## Search for the pressure that gives Li2MoGeO6 (R-3) the wanted lattice parameter a

Calculations with r2SCAN (VASP 6.6.1) were used to establish which pressure brings the lattice parameter a of Li2MoGeO6 (R-3) to 4.968 Å, with a tolerance of 0.004 Å. Runs are restricted to 0, 2, 4, 6 and 8 GPa.

At 0 GPa, the initial value is 5.008 Å.

It is known that pressure usually shortens the lattice parameters. With the current value too high, 4 GPa is chosen next and yields 4.968 Å.

Since this is within the tolerance, no further runs are needed, and the search is complete after two runs.